### Biaxial strain in its plane and the film height of Pt3Te2Se4 (single layer)

We seek the biaxial strain in its plane for which the calculated film height of Pt3Te2Se4 (single layer) equals 13.077 Å within 0.030 Å. All runs use PET-OMat-S in UPET. For this question, the available settings are -1, 0, +1 and +2 % only.

At 0 %, the starting point, the result is 13.303 Å.

The value is above the target. Since a single point gives no direction, a second run follows at +2 %. It gives 12.854 Å.

A straight line through the last two runs reaches the target at about +1.0 %. The nearest available setting is +1 %, which gives 13.069 Å.

This meets the target of 13.077 Å within the tolerance. The search is complete.